Which of 9 crystals of four elements has a band gap of 1.25 eV, within 0.10 eV? The band gap is calculated with PBE in CP2K, one candidate at a time.

The mean nearest-neighbour distance of each candidate is known from earlier calculations and is listed below.

| candidate | mean nearest-neighbour distance (Å) |
|---|---|
| TaAlSn2O6 (P4/mmm) | 2.09 |
| AlGaN2O8 (C2) | 1.46 |
| Rb2CaSnBr6 (P4/mmm) | 3.13 |
| MgHgTeSe (P4/mmm) | 2.93 |
| HfCoPtSi2 (I-4m2) | 2.43 |
| Al4NiCu2Ag (Pmmm) | 2.59 |
| ZrHfTi2O8 (P2) | 1.96 |
| ZrHfNb2S8 (P2/m) | 2.60 |
| Lu2YScO6 (R32) | 2.09 |

The search is guided by a trend seen in earlier results for crystals of four elements: where the mean nearest-neighbour distance is larger, the band gap is mostly smaller.

1. For the first candidate, ZrHfTi2O8, the band gap comes out as 2.78 eV.
2. Too high, so the search moves to a larger mean nearest-neighbour distance. The choice is HfCoPtSi2, with 2.43 Å, which gives 0.00 eV.
3. To raise the result, a crystal with a smaller mean nearest-neighbour distance is taken: TaAlSn2O6 (2.09 Å). Its result is 1.26 eV.

This is the crystal that was looked for, and the search stops here.